The question here is at which biaxial strain in the (110) plane the strain normal to the plane of CsRb2ScF6 (I4/m) reaches 1.2 %, within 0.2 %. Calculations with PET-MAD-S 1.6+D3(BJ) in UPET answer it. One thing to be aware of is that the setting cannot be varied freely. Runs are possible at -2.4, -1.2, +1.2 and +2.4 % and at no other values.

I started at -2.4 %, which gives 2.5 %. The current result is too high, and a crystal that is stretched in a plane usually gets thinner across it. Putting those two together, the next setting to try was +1.2 %. It gave -1.1 %. Drawing a straight line through the last two results puts the target at roughly -1.1 %. The closest setting I could use is -1.2 %, and it gives 1.2 %. This is close enough to the target of 1.2 %, and the search ends after three runs.